Which of 11 crystals of two elements has a minimum optical phonon frequency of 64.77 cm⁻¹, within 6.00 cm⁻¹? I calculate the minimum optical phonon frequency with PBEsol in VASP 6.6.1, one candidate at a time.

From earlier calculations, I already have the volume per atom for every candidate:

| candidate | volume per atom (Å³) |
|---|---|
| Sc2Te3 (C2/c) | 25.284 |
| NiPd (P4/mmm) | 12.601 |
| SiGe2 (I4_1/amd) | 21.722 |
| NiW3 (Fm-3m) | 14.568 |
| NaPt2 (cubic Laves) | 17.409 |
| SiO2 (rutile) | 7.867 |
| ThCu2 (P6/mmm) | 18.583 |
| Nb2Mo (P-3m1) | 16.621 |
| MoN (WC type) | 9.915 |
| Nb2O5 (Pmmn) | 13.867 |
| SrMg2 (P6_3/mmc) | 30.447 |

In earlier results for crystals of two elements, the minimum optical phonon frequency mostly falls as the volume per atom rises, so a larger volume per atom points to a lower minimum optical phonon frequency. I picked candidates on that basis.

1. Starting with NiW3, I obtain a minimum optical phonon frequency of 113.96 cm⁻¹.
2. The result is too high. I move to a larger volume per atom and try NaPt2 (17.409 Å³), which gives 73.11 cm⁻¹.
3. A linear estimate gives a volume per atom of about 17.989 Å³. The nearest remaining candidate is ThCu2 with 18.583 Å³, and its result is 127.82 cm⁻¹.
4. The result for ThCu2 moved away from the target, against the rule of thumb, so the volume per atom is not all that counts. I continue the search. To bring the value down, I pick SiGe2, with a larger volume per atom (21.722 Å³), and get 86.01 cm⁻¹.
5. A straight line through the last two results puts the target at a volume per atom of about 23.317 Å³. Of the remaining candidates, Sc2Te3 comes nearest (25.284 Å³), and it gives 67.13 cm⁻¹.

With this result, the search is complete. This is the crystal I was after.